**Volume per atom of BaTe (rock salt) as a function of biaxial strain in the (001) plane**

The runs below seek the biaxial strain in the (001) plane at which BaTe (rock salt) has a volume per atom of 45.5 Å³, within 0.2 Å³. All of them were carried out with r2SCAN in VASP 6.6.1. Calculations in this data set can be run only at -2, -1, 0, +1 and +2 %, and no intermediate settings are available.

Starting at 0 %, the value obtained is 44.0 Å³.

The result up to here was too low. Given that stretching a crystal usually gives it more volume, the appropriate next setting was +2 %, and it gave 45.6 Å³.

This is within the tolerance of the target, so the search ended here after two runs.

Between the runs, exactly 45.5 Å³ would correspond to about +1.87 %, as estimated by interpolation.